Which of 9 crystals of four elements has a mean nearest-neighbour distance of 2.381 Å, within 0.030 Å? The mean nearest-neighbour distance is calculated for one candidate at a time with PET-MAD-S 1.6+D3(BJ) in UPET.

For each candidate, the mean atomic mass is known in advance, as listed below.

```
candidate,mean atomic mass (u)
Zn2Cd2TeS3 (Pmm2),72.42
Zn2BeHg3Se6 (Cm),101.28
HfSi2SnO8 (Cmmm),40.11
Zn2BeHg2Te5 (R3m),117.90
MgHg4Se4S (Imm2),117.46
ZrSn3Se7S (Cm),86.02
Al3InB2N6 (P1),25.12
Zn2GeSnS6 (R3),51.45
MgAg2SnTe4 (I-4),108.64
```

For crystals of four elements, previous results link the two properties. A higher mean atomic mass usually comes with a larger mean nearest-neighbour distance. This guides the choice. The first candidate is HfSi2SnO8. Its mean nearest-neighbour distance comes out as 1.832 Å. This is too low, so a crystal with a higher mean atomic mass comes next. It is ZrSn3Se7S, with a mean atomic mass of 86.02 u, and it gives 2.661 Å. A straight line through the last two results puts the target at a mean atomic mass of about 70.51 u. Among the remaining candidates, Zn2Cd2TeS3 comes nearest with 72.42 u, and it gives 2.436 Å. Too high a result points to a crystal with a lower mean atomic mass. The choice is Zn2GeSnS6, with 51.45 u. It yields 2.392 Å. With 2.392 Å, Zn2GeSnS6 lies within the tolerance. The search ends after four runs.